Selecting a crystal by volume per atom from crystals that contain indium

The question here is which of 11 crystals that contain indium has a volume per atom of 11.529 Å³, within 0.800 Å³. I calculated the volume per atom for one candidate at a time with CHGNet 0.3.0 in the chgnet package. The candidates and their known mean atomic masses are as follows.

| candidate | mean atomic mass (u) |
|---|---|
| GaInSb2 (R3m) | 107 |
| DyIn5Rh (P4/mmm) | 120 |
| Al7InN8 (P3m1) | 26 |
| GaIn3P4 (P-43m) | 67 |
| GaInP2 (Pmn2_1) | 62 |
| MnIn2FeO6 (P-6m2) | 44 |
| K2InTl (F-43m) | 99 |
| In4SbAs3 (P-43m) | 101 |
| GaInP2 (P-4m2) | 62 |
| Sr2VInO6 (Fm-3m) | 44 |
| In4AsP3 (R3m) | 78 |

Earlier results for crystals that contain indium show that those with a higher mean atomic mass mostly have a larger volume per atom, and I used this to guide the choice.

I began with GaInP2 (Pmn2_1), which gave 23.066 Å³. With the result too high, a lower mean atomic mass was called for, and MnIn2FeO6 (44 u) came next, giving 12.286 Å³. With this result inside the tolerance, this crystal is the one sought, found after two runs.